Biaxial strain in the (001) plane needed for a given density in PbSe (rock salt)

Runs with PBEsol in VASP 6.6.1 are used to find the biaxial strain in the (001) plane at which PbSe (rock salt) reaches a density of 8.484 g/cm³. A deviation of up to 0.020 g/cm³ is accepted. The runs are limited to -2.4, -1.6, -0.8 and 0 %.

First run: at 0 %, the value is 8.359 g/cm³.

The value so far is too low. We know that stretching a crystal usually lowers its density. This points to −0.8 % as the next setting. It gives 8.483 g/cm³.

This is within the tolerance of the target, 8.484 g/cm³. The search ends here, after two runs.